# Picking from crystals that contain yttrium the crystal closest to a target effective hole mass

Which of these 13 crystals that contain yttrium has an effective hole mass of 2.00 mₑ, within 0.07 mₑ? We find out by calculating one candidate after another with PBEsol in FLEUR. All structures were first relaxed with PBE. The calculations here then started from them.

Here is the band gap of each candidate, known from earlier calculations:

| candidate | structure | band gap (eV) |
|---|---|---|
| LaY2ScO6 | R3 | 4.212 |
| YSc2InN4 | P2/m | 0.741 |
| YAl4N5 | I4/m | 2.374 |
| YTlO3 | R32 | 0.989 |
| Y4TeSeO4 | Cmmm | 1.553 |
| YIn4N5 | I4/m | 0.361 |
| Cs2YAgCl6 | Fm-3m | 3.547 |
| Y2ScAlN4 | I4/mmm | 0.370 |
| Y2GaInN4 | P-42m | 0.381 |
| Y2InN3 | P-3m1 | 0.631 |
| YGa2N3 | P-3m1 | 1.056 |
| LuYAl2O6 | P-3m1 | 3.355 |
| YAlN2 | P4/mmm | 0.318 |

In earlier results for crystals that contain yttrium, band gap and effective hole mass mostly rise together: a larger band gap, a larger effective hole mass. That tells us where to look.

We start with Y4TeSeO4, which gives 0.55 mₑ. Since that is too low, we pick a crystal with a larger band gap, namely LaY2ScO6 at 4.212 eV. It gives 2.00 mₑ. That matches the target of 2.00 mₑ, so this crystal is the one, found after two runs.